### Searching crystals that contain tin for a target band gap

Our goal is a band gap of 1.03 eV, within 0.06 eV, among 11 crystals that contain tin. We run PBE in GPAW with local orbitals on one candidate at a time. We already know the mean atomic mass of all candidates. Here it is:

| candidate | mean atomic mass (u) |
|---|---|
| ZrSn3TeS7 (R3m) | 67 |
| Si3GeSn2 (P3m1) | 66 |
| Si6Ge3Sn2C (Cm) | 53 |
| SnC (zinc blende) | 65 |
| MgSnO2 (Ama2) | 44 |
| Si3SnPbC3 (Pmm2) | 56 |
| GeSn2Se3 (P-3m1) | 91 |
| TiSiSn2O8 (Immm) | 37 |
| Zn4GeSn3O12 (Cm) | 44 |
| HfSnO4 (I4_1md) | 60 |
| Ge2SnSe3 (Cm) | 83 |

We can use a trend from earlier results here. For crystals that contain tin, those with a higher mean atomic mass mostly have a smaller band gap. The first candidate is TiSiSn2O8, and its band gap comes out as 1.57 eV. Since the result is too high, the next candidate should have a higher mean atomic mass. We take Si6Ge3Sn2C (53 u) and get 0.00 eV. We are below the target. The next crystal, MgSnO2, has a lower mean atomic mass (44 u) and gives 1.07 eV. Its value is close enough to 1.03 eV, which makes it the crystal we wanted. The search took three runs.